For Al2SbAs (P-4m2), the share of As replaced by P is changed until the volume per atom comes to 25.268 Å³, within 0.070 Å³. Method: PBEsol. Program: VASP. Runs are available only at 0, 25, 50, 75 and 100 %.

Starting at 25 % gives 25.635 Å³.

The value is above the target. With one run the direction is not known, so the second run is at 75 %. Result: 24.911 Å³.

A straight line through the two latest runs meets the target at about 50 %. At 50 %, the nearest setting, the run gives 25.269 Å³.

That is close enough to 25.268 Å³. Search done after three runs.